Finding the pressure for a target density in Ag (fcc)

At which pressure does the density of Ag (fcc) come to 10.06 g/cm³? The answer is found by calculations with PBE in Quantum ESPRESSO. A deviation of up to 0.04 g/cm³ is accepted. The available settings are limited to 0, 2.5, 5 and 7.5 GPa.

Run one uses 2.5 GPa. It yields 10.29 g/cm³.

The current value is too high. It is known that pressure raises the density. The search therefore moves to 0 GPa, which gives 10.03 g/cm³.

The result matches the target of 10.06 g/cm³ within the tolerance. No further runs are needed.